This entry searches 9 crystals of space group P-3m1 for one whose minimum direct gap is 2.63 eV to within 0.09 eV. Candidates are calculated one after another with HSE06@PBE, using GPAW. Before these calculations, each structure was relaxed with PBE+D3(BJ).

What is known beforehand is the mean atomic mass of each candidate, as given below.

```
candidate  mean atomic mass (u)
MgB2Br8                   62.29
ZnAl2SiO6                 24.34
CdI2                     122.07
Sn2Se3S                   84.40
HfSb2H2O6                 47.27
Zr2Se3S                   75.24
Mo2TeSe3                  92.74
AlBN2                     16.45
Pd3P2S8                   49.05
```

The choice is guided by earlier results for crystals of space group P-3m1, in which the minimum direct gap mostly falls as the mean atomic mass rises.

The search opens with Mo2TeSe3, for which the result is 1.33 eV. That is too low, so a crystal with a lower mean atomic mass is chosen next: Pd3P2S8, whose mean atomic mass is 49.05 u. It gives 2.72 eV. The result lies within the allowed deviation from the target, and this crystal ends the search.